The search concerns MoSiC2 (P-4m2) and asks which biaxial strain in the (001) plane brings its mean nearest-neighbour distance to 1.948 Å, within 0.001 Å. The answer is obtained from PBE calculations in VASP. Calculations are available only at 0, +1, +2 and +3 %.

A first calculation at +3 % yields 1.971 Å. So far the result is too high. It is known that stretching a crystal usually moves its atoms apart. The search therefore moves to +1 %, and the result there is 1.955 Å.

A straight line through the two most recent results suggests the target near +0.1 %. The closest available setting is at 0 %, and there the value is 1.948 Å. The result meets the target of 1.948 Å within the tolerance, so the search stops after three runs.